**Share of Cd replaced by Zn and the volume per atom of CdSe (zinc blende)**

We seek the share of Cd replaced by Zn at which CdSe (zinc blende) has a volume per atom of 29.82 Å³, within 0.30 Å³. The answer comes from PBE calculations in VASP. The calculations can be done at 0, 25, 50, 75 and 100 % only.

First, a run at 50 %. It gives 26.56 Å³.

This lies below the target. To learn which way to go, a second run follows at 100 %. It yields 23.59 Å³.

The direction was wrong. A run at 25 %, on the other side, gives 28.14 Å³.

This moved toward the target, but not far enough. We go further, to 0 %. The result is 29.81 Å³.

The value falls within the tolerance. The search took four runs in all.